**Choosing a crystal with a set Young's modulus from a group of crystals that contain oxygen**

The task was to find which of 10 crystals that contain oxygen had a Young's modulus of 110.04 GPa, within 8.00 GPa. The Young's modulus was calculated with r2SCAN in the unnamed code for one candidate at a time.

Before the search, the formation energy of each candidate was collected from earlier calculations:

```
candidate   structure  formation energy (eV/atom)
InAu7O4          C2/m                      −0.067
WMoPb2O8          I-4                      −2.032
Mg2GeO4         P-3m1                      −2.496
MgTiO3            R-3                      −3.244
MgGe2O5          Cmcm                      −2.060
La4CdS6O       P6_3mc                      −2.435
LuGa2InO6       P-3m1                      −2.467
Mg2Zn3CdO6         R3                      −1.956
SnPb5O8      P4_22_12                      −1.355
TaGaO4       I4_1/amd                      −2.574
```

Earlier results for crystals that contain oxygen showed that those with a higher formation energy mostly had a lower Young's modulus, and this was used to guide the choice of candidates.

1. I started with TaGaO4, which gave 230.42 GPa.
2. This was too high, so a crystal with a higher formation energy was chosen next: SnPb5O8, whose formation energy was −1.355 eV/atom. It gave 34.32 GPa.
3. A linear estimate from the last two results placed the target at a formation energy of about −1.826 eV/atom. The nearest candidate left was Mg2Zn3CdO6 (−1.956 eV/atom), which gave 107.19 GPa.

This crystal was therefore the one sought, found after three runs.